# Finding the pressure that gives LaLuAl2O6 (P4/mmm) a target mean nearest-neighbour distance

This workflow looks for the pressure that brings the mean nearest-neighbour distance of LaLuAl2O6 (P4/mmm) to 1.9832 Å, with a tolerance of 0.0006 Å. The calculations use PBEsol in VASP. Calculations are possible at 0, 1.5, 3 and 4.5 GPa. Settings in between these values are not covered.

At 0 GPa, the first calculation gives 1.9919 Å. So far the value is too high. It is known that pressure usually brings the atoms closer together, and this points to 3 GPa as the next setting. The run there returns 1.9831 Å. This result is within the tolerance, so the search ends here.